**Finding a crystal with a wanted minimum direct gap among crystals that contain aluminium**

Among 10 crystals that contain aluminium, which has a minimum direct gap of 1.799 eV? We accept a deviation of 0.100 eV. The minimum direct gap comes from LDA calculations in FLEUR, one candidate at a time. PBEsol was used for the relaxation that preceded these calculations.

We already have the mean atomic mass for all candidates. The table lists it.

| candidate | mean atomic mass (u) |
|---|---|
| GaAlN2 (P-4m2) | 31 |
| Al2SbP (P3m1) | 52 |
| ScZnAlC2 (P-4m2) | 32 |
| AlGa2N3 (P3m1) | 35 |
| AlInP2 (R3m) | 51 |
| Al2GaN3 (P3m1) | 28 |
| GaAlSb2 (R3m) | 85 |
| YAlGa2N4 (Pm) | 39 |
| ScAlInN3 (P3m1) | 38 |
| AlInAsP (P3m1) | 62 |

Among crystals that contain aluminium, those with a higher mean atomic mass mostly have a smaller minimum direct gap, according to earlier results. The search follows this.

GaAlSb2 is tried first. Its minimum direct gap is 0.174 eV.

Since the value is too low, the next candidate has a lower mean atomic mass. That is AlInAsP, with 62 u. Its result is 0.682 eV.

This lies below the target. We move to a lower mean atomic mass and pick YAlGa2N4 (39 u). It gives 1.835 eV.

So this crystal is the one. The search took three runs.